# A survey of crystals of space group R-3m for a chosen longitudinal speed of sound

We seek, among 11 crystals of space group R-3m, a crystal whose longitudinal speed of sound equals 8.2 km/s to within 0.2 km/s, calculating the longitudinal speed of sound of each candidate in turn with MACE 0.3.16 using MACE-MPA-0.

The volume per atom of each candidate is known from earlier calculations and is listed in the following table.

```
candidate   volume per atom (Å³)
LuZrN2                     12.60
IrMo                       15.01
Sn2Te3S                    31.52
Co4NiSi10                  13.04
NiCu2Pt                    12.90
Mn2CdFe4Sn                 13.88
MgAg                       19.02
CaPbSe2                    28.52
Mg3ZnSn2O8                 11.70
Al4InN5                     9.31
Zr2FePt3                   17.05
```

The choice of candidates was guided by earlier results for crystals of space group R-3m, in which a larger volume per atom is mostly accompanied by a lower longitudinal speed of sound. Calculated first, Mn2CdFe4Sn has a longitudinal speed of sound of 4.5 km/s. Because the last value is too low, Al4InN5 is chosen next for its smaller volume per atom of 9.31 Å³, yielding 9.1 km/s. Drawing a straight line through the two most recent results places the target at a volume per atom of roughly 10.20 Å³, which leads to Mg3ZnSn2O8 (11.70 Å³) and a result of 6.8 km/s. After three runs, the search ends without a match. Both the accumulated results and the selection rule point to a volume per atom between 9.31 Å³ and 11.70 Å³ for the sought crystal, but no remaining candidate lies in this range, and the nearest result, 9.1 km/s, belongs to Al4InN5.